This section asks one question. What biaxial strain in the (001) plane gives LaSF (P4/nmm) an effective hole mass of 1.18 mₑ, within 0.02 mₑ? Runs with PBEsol in Quantum ESPRESSO settle it. The calculations can be done at -0.5, 0, +0.5 and +1 % only.

At +1 %, the first run yields 1.02 mₑ. The search started from an extreme setting. That run gave a value that was too low. All remaining settings therefore lie on one side. The next choice was +0.5 %, which gave 1.07 mₑ. A linear estimate from the last two runs points to about -0.60 %. We run the closest setting, -0.5 %, and get 1.21 mₑ. The runs at -0.5 % and +0.5 % bracket the target. So we try 0 %, which lies between them. The result is 1.13 mₑ. Between the neighbouring settings -0.5 % and 0 %, the result passes the target of 1.18 mₑ. Neither result is within the tolerance. The closest value is 1.21 mₑ, from -0.5 %. A straight line between the two points meets the target at about -0.31 %.